We search 8 crystals of two elements for a Drude plasma energy of 8.7 eV within 0.1 eV, calculating each candidate separately with r2SCAN+rVV10 in VASP. Each candidate already has a volume per atom from earlier calculations. The table collects these values.

| candidate | structure | volume per atom (Å³) |
|---|---|---|
| PdRh | P4/mmm | 14.231 |
| IrRu | P4/mmm | 13.829 |
| AlAg | P4/mmm | 16.291 |
| AlNi | CsCl type | 11.661 |
| AgAu | P4/mmm | 17.115 |
| VC | rock salt | 8.878 |
| NbC | rock salt | 11.404 |
| MgAg | CsCl type | 17.750 |

Earlier results for crystals of two elements show that those with a larger volume per atom mostly have a higher Drude plasma energy. This guides the choice among the candidates.

We start with VC, whose Drude plasma energy comes out as 6.3 eV. The result falls short of the target. We pick AlAg, with a larger volume per atom of 16.291 Å³, and obtain 8.2 eV. Since the value is too low, we move to a larger volume per atom and calculate MgAg (17.750 Å³), which yields 8.7 eV. This crystal meets the target, and the search ends.